The question is which pressure brings the Debye temperature of ZrC (rock salt) to 723.4 K within 2.0 K. It is answered by runs with PBEsol in VASP 6.6.1. Results can be obtained at 0, 1.5, 3 and 6 GPa only.

The first run, at 0 GPa, gives 711.4 K. The first run used a setting at one end of the range. Its value was too low. Only settings on one side remain. The next run uses 3 GPa. It gives 720.2 K. The value moved the right way but is still short of the target. Going on to 6 GPa gives 728.3 K. The results for 3 GPa and 6 GPa lie on either side of 723.4 K. These are neighbouring settings. Neither falls within the tolerance. The closer result comes from 3 GPa: 720.2 K. A straight line between them would reach 723.4 K near 4.2 GPa.

All runs are listed below in the order they were made.

```
pressure (GPa)  elastic Debye temperature (K)
0                                       711.4
3                                       720.2
6                                       728.3
```